### Picking a crystal from crystals that contain indium by its elastic constant C44

Which of these 8 crystals that contain indium has an elastic constant C44 of 70.3 GPa, within 2.0 GPa? I calculated the elastic constant C44 with vdW-DF-C09 in SIESTA, one candidate at a time.

The table below gives the mean nearest-neighbour distance of each candidate, taken from earlier calculations.

| candidate | structure | mean nearest-neighbour distance (Å) |
|---|---|---|
| InAg | CsCl type | 2.980 |
| In4CuAg | I422 | 2.828 |
| In2PN | P-4m2 | 2.316 |
| Ga2InSbAs2 | P3m1 | 2.568 |
| In3AgSb2Te2 | P-4m2 | 2.809 |
| In2O3 | P-3m1 | 2.175 |
| InP | wurtzite | 2.565 |
| InCu2Ag | F-43m | 2.702 |

I chose the next candidate using a trend from earlier results for crystals that contain indium: where the mean nearest-neighbour distance is larger, the elastic constant C44 is mostly lower.

1. First candidate: Ga2InSbAs2, with 23.8 GPa.
2. To bring the value up I chose In2PN, with a smaller mean nearest-neighbour distance (2.316 Å). It gives 40.1 GPa.
3. Below the target, so I went to a smaller mean nearest-neighbour distance. In2O3 (2.175 Å) gives 69.9 GPa.

This crystal is the match, and the search is finished after three runs.